**Selecting crystals that contain beryllium by their electronic permittivity: a worked example**

Which of 10 crystals that contain beryllium has an electronic permittivity of 5.251, within 0.300? The electronic permittivity is calculated for one candidate at a time with PBE in VASP 6.6.1.

Earlier calculations give the band gap of each candidate, as listed below.

```
candidate,band gap (eV)
ZnBeS2 (P-4m2),3.18
ZnBeSe2 (P3m1),2.11
LiBeAs (P4/nmm),1.00
Be4SeS3 (P-43m),2.66
BeF2 (rutile),8.70
BeS (wurtzite),3.71
ZnBeSe2 (I-42d),2.41
BeF2 (fluorite),6.14
LuBe2N2Cl (P-6m2),0.98
LiBeSb (P6_3/mmc),0.95
```

The choice is guided by earlier results for crystals that contain beryllium. In these, the crystals with a larger band gap mostly have a lower electronic permittivity.

Starting with BeF2 (fluorite), we obtain 2.540.

To raise the result, we choose a smaller band gap. The candidate BeS (3.71 eV) gives 5.270.

This result is within the tolerance, so this is the crystal being sought.